Which biaxial strain in the (0001) plane gives Co4Si3Ge (R3) a density of 7.33 g/cm³, within 0.01 g/cm³, is the question here, and calculations with PBE in GPAW settle it. We restrict the runs to -2.25, -1.5, -0.75 and 0 %, and no intermediate settings are computed.

A first run at −0.75 % returns 7.26 g/cm³. The search now has a value that is too low. Because stretching a crystal usually lowers its density, it turns to −2.25 %, and this run produces 7.39 g/cm³. A straight line through the last two runs reaches the target at about −1.56 %. The nearest available setting is −1.5 %, and it gives 7.33 g/cm³. The value now falls within the tolerance, which ends the search after three runs.